## Selection of a crystal by band gap among crystals that contain copper

This section searches 13 crystals that contain copper for a band gap of 3.23 eV, within 0.10 eV. Calculations are done individually with VASP 6.6.1, using HSE06. Geometry relaxation had been carried out with r2SCAN and was not repeated here. The table below gives the mean atomic mass for each candidate.

| candidate | mean atomic mass (u) |
|---|---|
| Cu2As2O7 (C2/m) | 35.36 |
| Al3CuP2Se2 (P-4m2) | 45.55 |
| Al2CuAgTe4 (Aem2) | 91.97 |
| Cu2HgGeTe4 (Ama2) | 113.84 |
| LaYCu2O4 (P2/m) | 52.36 |
| Sr3Cu2O5 (Immm) | 46.99 |
| CuPdO2 (R-3m) | 50.49 |
| BeCu2SnSe4 (I-4) | 71.34 |
| Cu2Ge (Pnma) | 66.57 |
| AlGaCu2S4 (I-42m) | 44.00 |
| CuAg2AsSe4 (I-4) | 83.76 |
| CuAg (R-3m) | 85.71 |
| VCu3O4 (I-42m) | 38.20 |

In earlier results for crystals that contain copper, mean atomic mass and band gap mostly change in opposite directions. Candidates are chosen accordingly. CuAg is calculated first and gives 0.00 eV. Below target. Next is Cu2As2O7, with a lower mean atomic mass (35.36 u). Result: 3.20 eV. The result matches the target, which identifies this crystal as the one sought and ends the search.